Selecting among films that contain bismuth by their work function

Our target is a work function of 4.030 eV, within 0.060 eV, among 11 films that contain bismuth. Candidates are calculated one at a time with PBE in VASP 6.6.1.

For reference, the table below lists the mean nearest-neighbour distance of each candidate, taken from earlier calculations.

```
candidate	crystal structure	film	mean nearest-neighbour distance (Å)
Sr4Bi2O(100)	I4/mmm	7.6 Å	2.8988
PdBiSb(010)	P-1	10.9 Å	2.7669
MnBi(10-10)	–	11 Å, Bi at the surface	2.8189
Lu2BiAs(001)	–	12 Å, As at the surface	2.8997
ZrInCuBi(100)	P4/nmm	6.3 Å	2.8708
LaLu2Bi3(001)	–	10 Å, Lu at the surface	3.1758
Ba2InBi(010)	Amm2	10.6 Å	3.3600
ZnSnBi2(11-20)	R3m	7.0 Å	2.8255
LuScBiSb(11-20)	R3m	8.6 Å	2.9331
AlGaBiAs(11-20)	R3m	6.5 Å	2.5599
BiSb3Te3Se3(010)	Cm	6.3 Å	2.7211
```

We are guided by earlier results for films that contain bismuth, in which a larger mean nearest-neighbour distance mostly came with a smaller work function.

The search starts with Sr4Bi2O(100), which gives 3.142 eV.

The value lies below the target, so we move to AlGaBiAs(11-20), whose smaller mean nearest-neighbour distance of 2.5599 Å should help. It gives 4.574 eV.

A linear estimate from the two latest results points to a mean nearest-neighbour distance around 2.6886 Å, and BiSb3Te3Se3(010) (2.7211 Å) is the nearest candidate still left. It gives 4.722 eV.

The result for BiSb3Te3Se3(010) moved away from the target, against the rule of thumb, so the mean nearest-neighbour distance is not all that matters here. We continue the search. To bring the result down, we pick a crystal with a larger mean nearest-neighbour distance, namely ZrInCuBi(100) (2.8708 Å), and obtain 4.029 eV.

This meets the target of 4.030 eV within the tolerance, so the search ends with this crystal.